### Finding the biaxial strain in the (001) plane that gives LuNiBi (half-Heusler) the wanted maximum zone-centre phonon frequency without LO shift

The question was at which biaxial strain in the (001) plane the maximum zone-centre phonon frequency without LO shift of LuNiBi (half-Heusler) reached 171.9 cm⁻¹, within 0.4 cm⁻¹. I answered it with calculations using PBE in VASP. The calculations could only be run at -1.5, -1, -0.5 and 0 %.

At 0 %, the first result was 168.8 cm⁻¹. The result from the first run, made at an end setting, was too low. Because no setting existed past that end, the search could only continue in one direction, and -0.5 % gave 171.8 cm⁻¹. The result was within the tolerance, which ended the search after two runs.